Crystals of space group I4mm with a chosen maximum zone-centre phonon frequency without LO shift

Here we look for a crystal among 9 crystals of space group I4mm with a maximum zone-centre phonon frequency without LO shift of 242.43 cm⁻¹, within 20.00 cm⁻¹, calculating the maximum zone-centre phonon frequency without LO shift with PBEsol in VASP candidate by candidate.

The table below lists the volume per atom of each candidate, taken from earlier calculations.

| candidate | volume per atom (Å³) |
|---|---|
| Hg2IBr | 32.14 |
| HfWO5 | 19.18 |
| LaRhSi3 | 17.61 |
| Hf2MoC2N | 11.23 |
| SrMg2InGe | 25.00 |
| Hg2IF | 29.02 |
| LaAlPbO4 | 12.77 |
| Ca4BiAs | 29.33 |
| SrPtSi3 | 18.19 |

In earlier results for crystals of space group I4mm, the ones with a larger volume per atom mostly had a lower maximum zone-centre phonon frequency without LO shift. This serves as a guide for the search. The first candidate is Hg2IF, and its maximum zone-centre phonon frequency without LO shift comes out as 392.30 cm⁻¹. Since the result is above the target, a crystal with a larger volume per atom comes next. Hg2IBr, at 32.14 Å³, gives 195.03 cm⁻¹. The last two results, joined by a straight line, suggest a volume per atom of about 31.39 Å³. Next is therefore Ca4BiAs, at 29.33 Å³, the nearest remaining candidate, giving 228.88 cm⁻¹. So this is the crystal in question, and the search stops after three runs.